The question was what biaxial strain in the (001) plane brings the minimum direct gap of Ga3AlN4 (Pm) to 3.60 eV, give or take 0.01 eV. I searched for the answer with HSE06@PBE in GPAW. Before these calculations I had relaxed the crystal structures with PBE. The settings available to me are -2.25, -1.5, -0.75 and 0 %, and nothing in between.

At 0 %, the first result was 3.47 eV.

The value from my first run was too low, and that run had used the last setting available in that direction. That left one side only, so I tried -1.5 % and got 3.60 eV. That falls within the tolerance, so I did not need further runs. It took two runs in all.